This work finds, by PET-OMAD-S calculations with UPET, the share of Hf replaced by Nb for which the Debye temperature of HfC (rock salt) equals 543.37 K to within 6.00 K. Within this study, simulations are restricted to 0, 25, 50, 75 and 100 %.

At 50 %, the initial calculation yields 566.98 K. This is too high, and one run does not indicate the direction, so a second run at 25 % follows. It gives 539.58 K. This lies within the tolerance of the target, so the search ends after two runs.